## Strain along [001] under uniaxial stress required for a target volume per atom in B2AsN (P-4m2)

The aim is the strain along [001] under uniaxial stress at which B2AsN (P-4m2) has a volume per atom of 9.465 Å³, within 0.009 Å³. Runs with HSE06 in VASP 6.6.1 are used to find it. Runs are available only at -1.6, -0.8, 0, +0.8 and +1.6 %.

The run at 0 % comes first and gives 9.419 Å³.

So far the value was too low. The next setting, +0.8 %, lies on the side indicated by the fact that stretching a crystal usually gives it more volume. Its result was 9.463 Å³.

This is within the tolerance. The search ends after two runs.